**The ionisation energy across films with (11-20) faces and how to locate a target value**

Here we search 10 films with (11-20) faces for an ionisation energy of 5.631 eV within 0.040 eV. We run LDA calculations in SIESTA 5.4.2, one candidate after the other. From earlier calculations we already know the band gap of every candidate. These values are collected in the following table.

```
candidate        crystal structure                    film  band gap (eV)
Pb2TeSe(11-20)                R-3m                   4.4 Å           1.29
CaPbTe2(11-20)                   –  9 Å, Te at the surface           1.43
Ge3Sn(11-20)                   R3m         8.3 Å, H-capped           0.77
ScInN2(11-20)                 P3m1                   5.3 Å           0.95
GaAlN2(11-20)                 P3m1                   4.7 Å           1.68
ScInCdO4(11-20)                R3m                   5.1 Å           1.43
Ga3As2P(11-20)                P3m1                   5.9 Å           0.20
AlGaAsN(11-20)                P3m1                   5.3 Å           0.86
Zn2SeS(11-20)                  R3m                   4.0 Å           3.03
In2SiS(11-20)                  R3m                   4.3 Å           1.46
```

We can use what is known about films with (11-20) faces. In earlier results, those with a larger band gap mostly had a higher ionisation energy, and we choose the next candidate accordingly. We begin with AlGaAsN(11-20), which gives 5.146 eV. That is too low, so we turn to a crystal with a larger band gap: In2SiS(11-20), with 1.46 eV. It gives 5.207 eV. We fell short, so next comes GaAlN2(11-20), whose band gap of 1.68 eV is larger. Its result is 5.641 eV. This crystal meets the target of 5.631 eV within the tolerance, so it is the one we were looking for. The search took three runs.